The aim was to find the biaxial strain in the (010) plane for which the density of W3MoSe8 (Pmm2) equals 8.21 g/cm³ to within 0.03 g/cm³. To this end, rev-vdW-DF2 calculations were run with VASP. Only the settings -1.5, 0, +1.5 and +3 % can be used for the runs.

The first run, at 0 %, gave 8.60 g/cm³. So far the result is too high. It is known that stretching a crystal usually lowers its density. Accordingly, +1.5 % is chosen as the next setting, and 8.40 g/cm³ is obtained.

The last two results, joined by a straight line, place the target at about +2.9 %. At +3 %, the nearest setting available, 8.22 g/cm³ was obtained. The tolerance is met, and the search is concluded with three runs in total.